# Finding the biaxial strain in the (001) plane that gives IrO2 (rutile) a target c-axis Drude plasma energy

The question is which biaxial strain in the (001) plane brings the c-axis Drude plasma energy of IrO2 (rutile) to 3.361 eV within 0.020 eV. I calculate this with PBEsol in VASP 6.6.1. I can give results for -2.4, -1.2, 0, +1.2 and +2.4 % only, since these are the settings at which runs are possible.

At 0 %, the first result is 3.261 eV. This is below the target, and one run does not show which way to move. A second run at +2.4 % gives 3.012 eV. Drawing a straight line through the last two results, I expect the target at about -1.0 %. At -1.2 %, the nearest setting, I get 3.372 eV. This result is within the tolerance, which ends the search after three runs.

The following table gives every run from the steps above, listed in the order I ran them.

| strain (%) | c-axis Drude plasma energy (eV) |
|---|---|
| 0 | 3.261 |
| 2.4 | 3.012 |
| -1.2 | 3.372 |